Among 15 crystals of three elements, one with a maximum zone-centre phonon frequency without LO shift within 100.00 cm⁻¹ of 3059.65 cm⁻¹ is sought. Calculations with rVV10 in the unnamed code are run for one candidate at a time. From earlier calculations, the candidates have the following values of the volume per atom.

| candidate | structure | volume per atom (Å³) |
|---|---|---|
| B3SbN2 | P6_3/mmc | 14.391 |
| HfSnS4 | P2/m | 23.353 |
| Ag2WSe4 | I-42m | 27.406 |
| TeH8C13 | P2/c | 11.315 |
| H9C14I | Pnma | 11.045 |
| In4BiSb3 | I4mm | 30.830 |
| W2TeSe3 | P3m1 | 22.592 |
| C4S3F4 | P-1 | 15.640 |
| GaSBr | Pmmn | 23.584 |
| Hf3SeS5 | R3 | 23.294 |
| SnPbCl4 | P4/nmm | 26.750 |
| TiCoCl6 | R3 | 22.824 |
| ZnPbSe2 | P6_3mc | 28.300 |
| Hf3TiS8 | P-3m1 | 21.972 |
| Re4Te5S3 | P3m1 | 22.618 |

Guided by earlier results for crystals of three elements, the search assumes that a larger volume per atom mostly means a lower maximum zone-centre phonon frequency without LO shift.

The search begins with GaSBr, which gives 306.27 cm⁻¹. Since the value is below the target, a candidate with a smaller volume per atom is chosen: TeH8C13, at 11.315 Å³. Its result is 3110.30 cm⁻¹. This is the crystal that was looked for, so the search ends here.